**Screening crystals of space group I-42m that contain sulfur by maximum atomic spin moment**

Among 8 crystals of space group I-42m that contain sulfur, the target is a maximum atomic spin moment of 3.06 μB to within 0.08 μB. Calculations use PBE in VASP and treat one candidate at a time. For each candidate, the mean nearest-neighbour distance is known from earlier calculations:

| candidate | mean nearest-neighbour distance (Å) |
|---|---|
| CrCu2SnS4 | 2.31 |
| CoCu2SnS4 | 2.30 |
| MnCu2SnS4 | 2.35 |
| FeCu2SnS4 | 2.33 |
| CoCu2SiS4 | 2.22 |
| NiCu2SnS4 | 2.28 |
| FeCu2GeS4 | 2.30 |
| NaMn2InS4 | 2.45 |

Within crystals of space group I-42m that contain sulfur, earlier results link a larger mean nearest-neighbour distance to a larger maximum atomic spin moment in most cases. Candidates are chosen with this in mind. First, CrCu2SnS4 is calculated. Its maximum atomic spin moment is 2.28 μB. Too low. Next is MnCu2SnS4, whose mean nearest-neighbour distance is larger at 2.35 Å. Result: 4.11 μB. Linear estimate from the last two results: a mean nearest-neighbour distance of about 2.33 Å. Nearest remaining candidate: FeCu2SnS4 (2.33 Å). Result: 3.13 μB. This is the crystal the search was looking for.